The goal is a band gap of 1.144 eV for Sn3PbSe2S2 (single layer), within 0.009 eV. We look for the biaxial strain in its plane that gives it. The runs use optB88-vdW in SIESTA 5.4.2. One point on the geometry. The structures come from an earlier relaxation with PBEsol. Nothing between the listed points is computed. The available settings are -1.5, -0.75, 0, +0.75 and +1.5 %.

Start with +1.5 %. The value comes out at 1.331 eV. With the extreme setting yielding an excessive value in the first run, the remaining candidates all lie on a single side. The subsequent calculation at 0 % returns 1.247 eV. Use the last two points for a linear estimate. That gives about -1.84 %. The available setting nearest to it is -1.5 %, with 1.144 eV. This is close enough to 1.144 eV. We are done, after three runs.

The table below lists every run described so far. They appear in the order in which they were done.

```
strain (%),band gap (eV)
1.5,1.331
0,1.247
-1.5,1.144
```